Among 13 films that contain selenium, the search is for one with an electron affinity of 3.2 eV within 0.1 eV, using PBEsol calculations in VASP, one candidate at a time.

Each candidate's band gap, known from earlier calculations, appears in the following table.

| candidate | crystal structure | film | band gap (eV) |
|---|---|---|---|
| Hg2TeSe(110) | Pmc2_1 | 11.6 Å | 0.3 |
| Zn3SeS2(11-20) | R3m | 5.8 Å | 2.5 |
| Sn5Te4Se(11-20) | R-3m | 8.8 Å | 0.4 |
| Sn2Pb3Se4S(11-20) | R3m | 4.2 Å | 1.3 |
| TeSe5(100) | C2 | 21.1 Å | 0.4 |
| BeSe(110) | zinc blende | 5.4 Å | 1.7 |
| Zn4CdSe4S(100) | Imm2 | 4.0 Å | 2.3 |
| Be3CdSeS3(11-20) | R3m | 3.6 Å | 3.3 |
| SnPb3Te2Se2(100) | C2/m | 14.4 Å | 0.3 |
| AlTlSeS(11-20) | R3m | 3.7 Å | 1.7 |
| ZnSe(110) | zinc blende | 12.0 Å | 1.7 |
| NaLiY2Se4(010) | C2/m | 10.1 Å | 1.4 |
| Te2Se(100) | C2 | 10.8 Å | 0.6 |

For films that contain selenium, earlier results point to a link: a larger band gap usually comes with a smaller electron affinity. The search uses this as a guide. Starting with Hg2TeSe(110), the calculation gives 4.7 eV. This is too high, so a crystal with a larger band gap is next: Zn3SeS2(11-20), with 2.5 eV. It gives 3.5 eV. A straight line through the last two results puts the target at a band gap of about 3.0 eV. Of those left, Be3CdSeS3(11-20) comes nearest (3.3 eV), and it gives 3.2 eV. Here the search stops, since this crystal meets the target within the tolerance.